The strain along [11-20] under uniaxial stress is varied until the calculated transverse strain of LaH2F (P6/mmm) comes within 0.04 % of 0.23 %. All runs use PET-OMAD-S in UPET. Runs are restricted to the settings -2, -1, +1 and +2 %.

The initial run is made at +1 % and gives −0.21 %.
At this stage the result was too low. It is known that a crystal that is stretched in one direction usually shrinks across it. Accordingly, the search moved to −1 %, where the calculated value was 0.22 %.
This result lies within the tolerance, and the search ended.